Target: an ionisation energy of 6.5 eV, with a tolerance of 0.2 eV, from a pool of 13 films that contain potassium. We calculate candidates one by one with HSE06@PBE in GPAW. We used structures already relaxed with r2SCAN and did not relax them again.

Earlier calculations provide the band gap for every candidate, listed in the following table.

```
candidate        crystal structure    film  band gap (eV)
KYS2(11-20)                   R-3m   4.1 Å          4.091
KAgBr2(10-10)                P-3m1  14.7 Å          3.354
RbKS3(100)                  Cmc2_1  11.0 Å          2.474
KSeCN(010)                    Pbcm  13.4 Å          4.646
K2NaAlF6(110)                Fm-3m   5.7 Å          7.419
KInS2(11-20)                  R-3m   5.8 Å          2.692
K2PtBr6(111)                 Fm-3m   5.8 Å          2.615
KBiS2(11-20)                  R-3m   8.3 Å          2.722
KCSN(010)                     Pbcm  13.1 Å          5.344
KClO3(11-20)                   R3m   8.6 Å          6.728
KAlMo2O8(10-10)              P-3m1   4.9 Å          2.011
K2SiF6(110)                  Fm-3m   8.6 Å          8.884
KSb2(010)                     C2/m   8.4 Å          0.692
```

For films that contain potassium, earlier results point to a pattern: when the band gap is larger, the ionisation energy is mostly higher as well. We choose candidates with that in mind. We start with KInS2(11-20): 5.3 eV. That is too low, so the next pick has a larger band gap: KSeCN(010), at 4.646 eV. It gives 6.2 eV. A linear estimate through the last two points suggests a band gap near 5.297 eV. KCSN(010), with 5.344 eV, is the nearest candidate left, and it gives 6.7 eV. So this crystal is the one we were looking for.